**GaTe (single layer): adjusting the biaxial strain in its plane to set the film height**

The question is at which biaxial strain in its plane the film height of GaTe (single layer) reaches 4.918 Å, within 0.006 Å. I answered it with PBEsol calculations in GPAW. The set of possible settings is fixed: -1, 0, +1 and +2 %.

The first run, at 0 %, gives 4.990 Å. That is too high, and one run does not show which way to go, so the second run is at +2 %. It gives 4.915 Å. The value is acceptably close to 4.918 Å, so no further runs are needed.